This report tracks a search: we vary the biaxial strain in the (0001) plane for Al2O3 (R3m) until its band gap reaches 3.97 eV within 0.02 eV, calculating with revTPSS in VASP. We restrict the search to -0.75, 0, +0.75 and +1.5 %, since the setup allows runs at these settings only.

The first run, at 0 %, gives 4.11 eV. This is too high, and one run does not show which way to go, so we make a second run at +0.75 %. It gives 3.98 eV. This lies within the tolerance, and the search closes after two runs.